Among 15 crystals that contain titanium, one is sought whose density equals 11.864 g/cm³ to within 0.400 g/cm³. Calculations with PET-OMat-S in UPET are made for a single candidate at a time. The table below lists the known mean atomic mass of each candidate.

```
candidate    structure  mean atomic mass (u)
Ti2TaPt3Rh6       Pmm2                   123
Ti4Al3CoCu8     P4/mmm                    52
TiSiO4          P2_1/c                    23
Mg4TiSiO8        F-43m                    22
Ti2N             P-31m                    37
TiNbSi4           Pmma                    42
TiTaSi2Ge2          C2                    72
Ti2CuAg           P4mm                    67
Ti3NbCo12         Cmmm                    59
ZrTi3Nb2N6      P4/mmm                    42
TiTaPb2O6       P4/mmm                    74
TiAl5Ir         P4/mmm                    54
Hf3TiN4           R-3m                    80
Zr3TiRe8          P3m1                   151
TiInNi2        Heusler                    70
```

Previous results show a tendency, within crystals that contain titanium, for a higher mean atomic mass to go with a higher density. This informs the order in which candidates are examined.

The search starts with TiTaSi2Ge2, which gives 7.743 g/cm³. Since the result is below the target, Ti2TaPt3Rh6 is chosen next for its higher mean atomic mass of 123 u. Its result is 13.886 g/cm³. Since the result is above the target, Hf3TiN4 is chosen next for its lower mean atomic mass of 80 u. Its result is 11.868 g/cm³. This is the crystal that was sought, and the search ends here.